# Dependence of the mean nearest-neighbour distance of TiSnPbC (Pmm2) on pressure

Calculations with SIESTA 5.4.2 at the LDA level are used to find the pressure at which TiSnPbC (Pmm2) has a mean nearest-neighbour distance of 2.235 Å ± 0.001 Å. The data set contains runs at 0, 1, 2 and 3 GPa and at no other settings.

Starting value: 2.250 Å at 0 GPa. 2 GPa is chosen next. The value so far is too high, and pressure usually brings the atoms closer together. The run with 2 GPa gives 2.235 Å. This value meets the target within the tolerance, and the search is finished after two runs.